The aim is to find which of 14 crystals of space group C2/m has a mean nearest-neighbour distance of 2.466 Å, to within 0.030 Å. The mean nearest-neighbour distance is calculated for one candidate at a time with PBEsol in GPAW 26.7.0. For each candidate, the mean atomic mass is available in advance, as follows.

| candidate | mean atomic mass (u) |
|---|---|
| V3Se4 | 66.96 |
| ReGe2 | 110.49 |
| Ca3MnO4 | 29.90 |
| LiPSe2 | 48.96 |
| Ti3Cr2N5 | 31.76 |
| AlGaTe3 | 95.90 |
| BaSi2 | 64.50 |
| In2O3 | 55.53 |
| Na3In2CoO6 | 37.79 |
| ZrTiSi4 | 41.91 |
| Al3Ni | 34.91 |
| CuAu7 | 180.29 |
| IrRu | 146.64 |
| Cu2PtRh | 106.27 |

The choice is guided by earlier results for crystals of space group C2/m, in which a higher mean atomic mass usually accompanies a larger mean nearest-neighbour distance.

A first calculation, for Na3In2CoO6, returns 2.099 Å. This is too low, so a crystal with a higher mean atomic mass comes next: Cu2PtRh, whose mean atomic mass is 106.27 u. It gives 2.616 Å. Drawing a straight line through the two latest results gives a mean atomic mass of about 86.40 u. AlGaTe3, with 95.90 u, is the nearest of those remaining and gives 2.662 Å. The rule of thumb fails for AlGaTe3, whose result lies further from the target, so the mean atomic mass cannot be all that matters. The search continues from here. With the value above the target, a candidate with a lower mean atomic mass is needed, and In2O3 (55.53 u) gives 2.086 Å. Linear estimate from the last two results: mean atomic mass about 82.16 u. Closest remaining candidate: V3Se4, at 66.96 u. Result: 2.462 Å. This crystal is therefore the one being looked for.